The task is to find, among 9 films with (111) faces, a crystal whose electron affinity is 1.8 eV within 0.1 eV. The calculations use PBE in GPAW 26.7.0. They are done one candidate at a time. Before these calculations, all structures had been relaxed with PBEsol. The band gap of every candidate is known from earlier calculations. Here they are.

| candidate | crystal structure | film | band gap (eV) |
|---|---|---|---|
| Ge(111) | diamond | 13.1 Å, H-capped | 0.458 |
| Ge4F(111) | – | 13 Å, H-capped, F at the surface | 0.241 |
| Mg2OsH6(111) | Fm-3m | 15.3 Å | 3.323 |
| Mg2Ge(111) | – | 11 Å, Mg at the surface | 0.454 |
| Mg4Be2Ge3(111) | – | 11 Å, Be at the surface | 0.218 |
| Ge4Cl(111) | – | 13 Å, H-capped, Cl at the surface | 0.267 |
| Ge4H(111) | – | 13 Å, H-capped, H at the surface | 0.383 |
| Ge4Br(111) | – | 13 Å, H-capped, Br at the surface | 0.239 |
| Cs2HfCl6(111) | Fm-3m | 11.9 Å | 4.302 |

We know something from earlier results. In films with (111) faces, the electron affinity is mostly smaller when the band gap is larger. The search uses this.

Starting with Ge4Br(111), we obtain 5.2 eV. Too high. The next choice is Mg2OsH6(111), whose band gap is larger, at 3.323 eV. Its result is 1.8 eV. This crystal is the one sought. The search took two runs.